**Searching among crystals of three elements for a given volume per atom**

This section seeks, among 9 crystals of three elements, a crystal whose volume per atom equals 13.73 Å³ to within 0.90 Å³, with each candidate calculated in turn using PBE as implemented in VASP. Already known for each candidate is the mean atomic mass, which the following table lists.

```
candidate	structure	mean atomic mass (u)
Ga3BAs4	P-43m	64.96
ZrHfSe4	P6/mmm	97.60
GaB2As3	P-3m1	52.68
PrMgH	P-6m2	55.41
PbSe2I2	I4/mmm	123.79
PrCuAs2	P-3m1	88.58
Rb2HgBr3	P6/mmm	101.87
AlRuN	P3m1	47.35
LiGaO4	P4/mmm	23.44
```

Earlier results for crystals of three elements show that those with a higher mean atomic mass mostly have a larger volume per atom, and this trend guides the choice of candidates.

The search begins with PrMgH, whose volume per atom comes out as 17.68 Å³. With the value too high, the next choice is AlRuN, which has a lower mean atomic mass of 47.35 u and gives 12.14 Å³. A straight line through the last two results puts the target at a mean atomic mass of about 49.66 u. Among the remaining candidates, GaB2As3 comes nearest, with 52.68 u, and it gives 16.80 Å³. After three runs, the search ends without a match. Taken together with the rule that guided the selection, the results so far place the wanted crystal at a mean atomic mass between 47.35 u and 52.68 u, yet none of the candidates still untried falls within that interval. The closest result obtained was that of AlRuN, at 12.14 Å³.